We search 13 crystals of four elements for a minimum direct gap of 1.5 eV, within 0.1 eV. Each candidate is calculated in turn with GLLB-SC in GPAW. Before these calculations, all structures had been relaxed with PBE. Known values of the mean atomic mass for all candidates:

| candidate | mean atomic mass (u) |
|---|---|
| CdPbSeS (P3m1) | 107.7 |
| CdPbTeS (R3m) | 119.8 |
| ZnCdTeSe (P3m1) | 96.1 |
| SrCaTi2O6 (P4mm) | 31.9 |
| YScAl2O6 (P-3m1) | 28.4 |
| MgZnSeS (Pmm2) | 50.2 |
| LiTa2AgO6 (Cmmm) | 57.3 |
| HfSi2GeO8 (Pmmm) | 36.3 |
| ZrHf2TiO8 (Cm) | 52.0 |
| AlGa2As2P (P3m1) | 57.9 |
| MgBeCd2Te4 (Cm) | 96.1 |
| Li2NbBiO6 (R-3) | 41.2 |
| Zr2Rh2BiSb (R3m) | 119.8 |

For crystals of four elements, a higher mean atomic mass mostly goes with a smaller minimum direct gap. The choice of candidate follows this. The search begins with HfSi2GeO8. The calculated minimum direct gap is 3.9 eV. This is too high. A crystal with a higher mean atomic mass is next: MgBeCd2Te4, with 96.1 u. It gives 2.3 eV. The value is above the target, so we pick a higher mean atomic mass. CdPbSeS has 107.7 u and gives 2.3 eV. To bring the value down, a crystal with a higher mean atomic mass is chosen. This is CdPbTeS (119.8 u), which gives 1.4 eV. That is within the tolerance, so this crystal is the one sought. The search took four runs.